We look for a crystal among 11 crystals of space group Imm2 with a minimum optical phonon frequency of 119.7 cm⁻¹. A result within 4.0 cm⁻¹ counts. Each candidate is calculated on its own with PBEsol in VASP 6.6.1.

We already have the bulk modulus for each candidate from earlier calculations. Here they are.

| candidate | bulk modulus (GPa) |
|---|---|
| InB2Sb2As | 83.88 |
| YScInN3 | 181.91 |
| AlGa3InAs5 | 66.75 |
| CdHg4Se5 | 51.57 |
| AlGa2Sb3 | 52.79 |
| In3AsP2 | 62.83 |
| In5SbAs2P2 | 56.22 |
| Ga3SbAs2 | 60.71 |
| Hg3Te2Se | 44.70 |
| VMoN2 | 371.62 |
| AlGa2As2N | 92.82 |

I used a trend from earlier results for crystals of space group Imm2. In these, a higher bulk modulus mostly comes with a higher minimum optical phonon frequency.

We start with AlGa3InAs5. The result is 46.6 cm⁻¹.

The value is too low, so the next crystal needs a higher bulk modulus. We try YScInN3 (181.91 GPa) and get 119.9 cm⁻¹.

It meets the target within the tolerance. The search needed two runs to find this crystal.